The task was to find, by calculation with PBEsol in Quantum ESPRESSO 7.5, the biaxial strain in the (001) plane at which CaSe (rock salt) has a longitudinal speed of sound of 5.128 km/s within 0.020 km/s. I should say that runs are possible at -1.2, 0, +1.2 and +2.4 % and at nothing in between.

Starting at 0 %, the result was 5.028 km/s. This is below the target, but a single run doesn't show which way to move. A second run at +1.2 % gave 4.911 km/s. The linear estimate from the two latest runs is about -1.0 %. At -1.2 %, the nearest setting available, the result was 5.137 km/s. That meets the target within the tolerance, so there was no need to go further. In all, the search used three runs.

For reference, this is the full list of runs, in the same order as they were carried out.

\begin{tabular}{lr}
\hline
strain (\%) & longitudinal speed of sound (km/s) \\
\hline
0 & 5.028 \\
1.2 & 4.911 \\
-1.2 & 5.137 \\
\hline
\end{tabular}